Searching among crystals of four elements for a given effective electron mass

Using PBE in GPAW, we calculate the effective electron mass of 14 crystals of four elements one at a time until one reaches 0.523 mₑ, within 0.040 mₑ.

Each candidate has already had its band gap calculated, and these earlier results are summarised below.

```
candidate    structure  band gap (eV)
Cd7Te4Se2S          Cm          0.358
SiGe2SnO8           C2          2.865
VBi2AsO8           I-4          2.357
Mn2InCuTe4       I-42m          0.789
SrMoGeO6          P312          1.877
BiSbTe2Se           Cm          0.363
Al2AsPO8           I-4          4.485
Mg2SiSnN4          I-4          2.026
Al2BAsP2         I-4m2          0.722
Li2GeTeO6           R3          1.607
Zn2Pb2TeSe3       Fmm2          0.514
SiGeSn2O8         Cmm2          1.169
Sr2ZrTiO6        Fm-3m          2.426
PbBIF4           F-43m          2.518
```

For crystals of four elements, earlier results indicate that the band gap and the effective electron mass mostly rise together, with a larger band gap going with a larger effective electron mass. We let this guide the search.

1. The search starts with SrMoGeO6, for which the result is 0.808 mₑ.
2. That is too high, so the next candidate should have a smaller band gap: SiGeSn2O8, with 1.169 eV, which gives 0.215 mₑ.
3. A linear estimate based on the last two results gives a band gap of about 1.537 eV, and Li2GeTeO6, with 1.607 eV, is closest among the remaining candidates. Its result is 0.532 mₑ.

We have therefore found the crystal in question and can stop here.